## The substitution energy of antimony-doped crystals: a search for a target value

There are 9 antimony-doped crystals to choose from. The aim is a substitution energy of 1.23 eV, within 0.08 eV. Candidates are calculated one after the other with PET-OMAD-S in UPET 0.3.1. The distance to the site's neighbours of each candidate is known from earlier calculations. The values are listed below.

```
candidate,crystal structure,defect,mean distance to neighbours (Å)
RuGe,P2_13,"Sb-doped, cell of 32 atoms",2.84
Ga2AsP,R3m,"Sb-doped, cell of 28 atoms",2.57
Ge2SnTe2Se,P3m1,"Sb-doped, cell of 24 atoms",2.94
MgCu4Sn,F-43m,"Sb-doped, cell of 24 atoms",2.94
Ir2P,antifluorite,"Sb-doped, cell of 24 atoms",2.55
Ge7Sn,R3m,"Sb-doped, cell of 32 atoms",2.66
Si5Ge3C2,R3m,"Sb-doped, cell of 30 atoms",2.56
TaNbW2C4,P3m1,"Sb-doped, cell of 32 atoms",2.30
SnPbSeS,R3m,"Sb-doped, cell of 28 atoms",2.85
```

Among antimony-doped crystals, a larger distance to the site's neighbours mostly goes with a lower substitution energy. We use this to guide the search.

First, Sb-doped Ge7Sn is calculated. Its substitution energy is 0.53 eV.

Too low. We move to a smaller distance to the site's neighbours and select Sb-doped Ga2AsP, with 2.57 Å. There the value is 0.66 eV.

The result lies below the target. We therefore turn to a crystal with a smaller distance to the site's neighbours: Sb-doped Ir2P, at 2.55 Å. Its value is 2.57 eV.

Too high. We move to a larger distance to the site's neighbours and select Sb-doped Si5Ge3C2, with 2.56 Å. There the value is 1.28 eV.

This is the crystal we were looking for.